The aim is to find the thickness of a film with (010) faces that brings the mean nearest-neighbour distance of WSiGe (Pmmn) to 2.56 Å with a tolerance of 0.01 Å. Calculations are carried out at the PBEsol level in GPAW. No settings other than 4, 8, 12 and 16 Å were included in the calculations.

The first calculation, at 12 Å, gives 2.60 Å.
As the result lies above the target and the direction of change is not yet known, a second calculation is carried out at 4 Å. It gives 2.57 Å.
This value meets the target within the tolerance, and no further calculations are required.